### Finding the biaxial strain in the (001) plane that gives Ru2Si3 (P-4c2) the wanted minimum direct gap

So here's the problem: for Ru2Si3 (P-4c2), what biaxial strain in the (001) plane gives a minimum direct gap of 0.391 eV, to within 0.009 eV? We'll work it out with PBEsol calculations in VASP. The set of possible runs is limited to -0.75, 0, +0.75 and +1.5 %.

We start at 0 % and get 0.368 eV.

That's too low, but one run doesn't tell us which way to go, so we try +1.5 % next. It gives 0.281 eV.

That moved us the wrong way, so we try -0.75 %, on the other side, and get 0.411 eV.

The search stops with no setting found. The two neighbours -0.75 % and 0 % bracket the target, 0.391 eV, but both results are outside the tolerance. We report -0.75 % as the closest, at 0.411 eV, and note that a straight line between the two results reaches the target at about -0.40 %.